Using VASP 6.6.1 and r2SCAN, we search for the biaxial strain in its plane at which Cr2I2Br3Cl (single layer) reaches a mean nearest-neighbour distance of 2.5114 Å within 0.0007 Å. Calculations are available only at the following settings: -0.5, 0, +0.5 and +1 %.

A first calculation at +1 % returns 2.5202 Å. The value so far is too high. Because stretching a crystal usually moves its atoms apart, the next setting should lie on the side this indicates, so we try 0 %. It gives 2.5127 Å. Continuing in the same direction to -0.5 % gives 2.5092 Å. No setting meets the target of 2.5114 Å. Its value falls between the results for -0.5 % and 0 %, which are neighbours, but both miss it. Of the two, 0 % comes closest at 2.5127 Å, and linear interpolation places the target at about -0.19 %.